We want the density of ThRh2Si2 (I4/mmm) to be 9.93 g/cm³, give or take 0.02 g/cm³. The setting we change is the biaxial strain in the (100) plane. Each run is a PBEsol calculation in the unnamed plane-wave code. The calculations can be done at -1.2, 0, +1.2 and +2.4 %. No other settings are available.

The first run, at 0 %, gives 9.81 g/cm³. The last value was too low. Since stretching a crystal usually lowers its density, the right move is toward -1.2 %. The result there is 9.94 g/cm³. That is within the tolerance, so the search stops here. An interpolation between the runs puts exactly 9.93 g/cm³ at roughly -1.11 %.